We want to find the pressure at which NbB2 (P6/mmm) has a c-axis thermal expansion coefficient at 300 K of 33.0 ×10⁻⁶/K, give or take 0.8 ×10⁻⁶/K. The runs use PET-OMAD-S in UPET. Only the settings 0, 2, 4, 6 and 8 GPa can be computed, and the search is restricted to these values.

The first run, at 2 GPa, gives 31.2 ×10⁻⁶/K. The result lies below the target, but a single run says nothing about the direction. A second run at 4 GPa gives 24.5 ×10⁻⁶/K. That took us further from the target, so the next run is at 0 GPa instead, giving 33.1 ×10⁻⁶/K. This is within the tolerance, so the search ends here. If we interpolate between the runs, the setting for exactly 33.0 ×10⁻⁶/K comes out at about 0.11 GPa.